Selecting a crystal by refractive index among crystals that contain molybdenum

Here, 8 crystals that contain molybdenum are candidates, and the task is to find one whose refractive index is 2.337, within 0.020. Refractive index is calculated for each in turn with PBEsol in the unnamed plane-wave code.

The table below lists the minimum direct gap of each candidate, taken from earlier calculations.

```
candidate,structure,minimum direct gap (eV)
Nb2MoO8,Cmm2,1.7
MgMoO4,I4_1/a,2.4
Na2MoO4,spinel,4.5
LiGaMo2O8,P-1,3.4
ZnMoO4,I4_1/a,1.8
Ba2ZnMoO6,Fm-3m,2.4
Ta2MoO8,Cmm2,1.6
MoPb2O5,C2/m,2.9
```

For crystals that contain molybdenum, earlier results indicate that the refractive index is mostly lower where the minimum direct gap is larger, which informs the choice of candidate.

First, Ta2MoO8 is calculated, giving 2.479. Ba2ZnMoO6 follows, as its minimum direct gap of 2.4 eV is larger and the last result was too high. The result is 2.329. This matches the target of 2.337 within the tolerance, and after two runs the crystal sought has been found.